Which of 12 point defects in crystals that contain bromine has a change in volume per atom of 1.58 %, within 0.20 %? The change in volume per atom is calculated with PET-OMat-S+D3(BJ) in UPET, one candidate at a time.

The table lists the distance to the site's neighbours of every candidate, taken from earlier calculations.

```
candidate  crystal structure                                                                defect  mean distance to neighbours (Å)
BiSbBr6                   R3                                            Si-doped, cell of 32 atoms                             2.44
K5BrCl4                 R-3m                                                              6.67% Sr                             2.94
Rb3BrCl2               P-6m2                                            Se-doped, cell of 24 atoms                             3.41
AuBr                P4_2/ncm                     12.5% Cd, +1.2% biaxial strain in the (001) plane                             2.77
SiPBr                   Ima2                                            Te-doped, cell of 30 atoms                             2.55
Mg2IBr3                 P3m1                                            Au-doped, cell of 24 atoms                             2.79
CsK3Br4                Im-3m                                            Te-doped, cell of 32 atoms                             3.58
MgCdI2Br2               Pmm2                                             S-doped, cell of 24 atoms                             2.45
CdHgBr4                P-4m2  Te-doped, +0.75% biaxial strain in the (001) plane, cell of 24 atoms                             2.70
SbSeBr                  Pnma                                            Te-doped, cell of 24 atoms                             2.99
BeBr2                   Ibam                                            Se-doped, cell of 30 atoms                             2.17
NaBr               rock salt                                            Pb-doped, cell of 32 atoms                             3.05
```

Among point defects in crystals that contain bromine, a larger distance to the site's neighbours has mostly gone with a larger change in volume per atom in earlier results. The choice of the next candidate relies on this, within point defects in crystals that contain bromine only.

1. Starting with Te-doped SbSeBr, the calculated change in volume per atom is -0.29 %.
2. This is too low, so a crystal with a larger distance to the site's neighbours is next: Se-doped Rb3BrCl2, with 3.41 Å. It gives 0.21 %.
3. The next candidate, Te-doped CsK3Br4, has a larger distance to the site's neighbours of 3.58 Å and gives 1.70 %.

This matches the target of 1.58 % within the tolerance, so the crystal is the one looked for.